It was to be found which of 14 films that contain mercury reaches a minimum direct gap of 1.379 eV, within 0.060 eV. For this, the candidates were calculated one at a time with PBEsol, using VASP 6.6.1. The mean nearest-neighbour distance of each candidate is known from earlier calculations and is listed below.

| candidate | crystal structure | film | mean nearest-neighbour distance (Å) |
|---|---|---|---|
| CdHg2Te3(010) | Imm2 | 20.7 Å | 2.79 |
| Hg2SeS(11-20) | P3m1 | 4.3 Å | 2.47 |
| Hg5Se2S3(110) | – | 10 Å, Se at the surface | 2.53 |
| MgHg4S5(100) | I-4m2 | 4.1 Å | 2.44 |
| Mg2ZnHgSe4(010) | Cm | 8.4 Å | 2.48 |
| Zn2CdHg3Te6(010) | Cm | 20.1 Å | 2.69 |
| ZnHg2Te2S(010) | Imm2 | 8.8 Å | 2.56 |
| Hg2TeSe(110) | Pmc2_1 | 3.9 Å | 2.64 |
| ZnHgSeS(11-20) | R3m | 6.0 Å | 2.38 |
| MgBeHgS3(11-20) | P3m1 | 7.7 Å | 2.24 |
| Hg5Te4S(100) | Imm2 | 6.8 Å | 2.67 |
| MgHg4Te5(100) | I-4m2 | 6.9 Å | 2.77 |
| Hg5Te3Se2(110) | – | 12 Å, Se at the surface | 2.71 |
| Zn4HgTe5(11-20) | R3m | 6.5 Å | 2.61 |

The candidates were chosen with the help of earlier results for films that contain mercury, in which a larger mean nearest-neighbour distance mostly goes together with a smaller minimum direct gap. The search was started with Hg5Te3Se2(110), which gave 0.212 eV. To bring the result up, ZnHgSeS(11-20) was taken next, as its mean nearest-neighbour distance of 2.38 Å is smaller. It gave 1.377 eV. This agrees with the target of 1.379 eV within the tolerance, and the search was concluded with this crystal. In total, two runs were made.